### A search among crystals of space group I-4m2 for a given lattice thermal conductivity at 300 K

We searched among 14 crystals of space group I-4m2 for one with a lattice thermal conductivity at 300 K of 103.7 W/(m K), within 4.0 W/(m K), calculating the lattice thermal conductivity at 300 K with PET-OMAD-S in UPET for one candidate at a time.

The following table gives, for each candidate, the transverse speed of sound known from earlier calculations.

```
candidate    transverse speed of sound (km/s)
In2CuAsTe2                              1.849
Al2InSb3                                2.283
Al2InAsP2                               3.045
ScAl2N3                                 4.607
Mg2Zn2CdTe5                             1.778
Mg2Zn2CdS5                              2.517
B3AsN2                                  6.734
Al3As2P                                 3.369
AlGa2Sb3                                2.308
Mg2Zn2CdSe5                             1.996
KLiZnTe2                                1.563
AlGa2P3                                 3.517
Zn2HgTe2Se                              1.746
Si4GeSn                                 3.159
```

The choice of candidates was guided by earlier results for crystals of space group I-4m2, in which a higher transverse speed of sound mostly goes together with a higher lattice thermal conductivity at 300 K.

We began with Al3As2P, for which the calculation yields 41.0 W/(m K).

This is below the target, so we turned to a crystal with a higher transverse speed of sound, namely B3AsN2 (6.734 km/s), which gives 109.0 W/(m K).

This is above the target, so we turned to a crystal with a lower transverse speed of sound, namely ScAl2N3 (4.607 km/s), which gives 102.6 W/(m K).

Its value matches the target of 103.7 W/(m K) within the tolerance, so this is the crystal that was sought.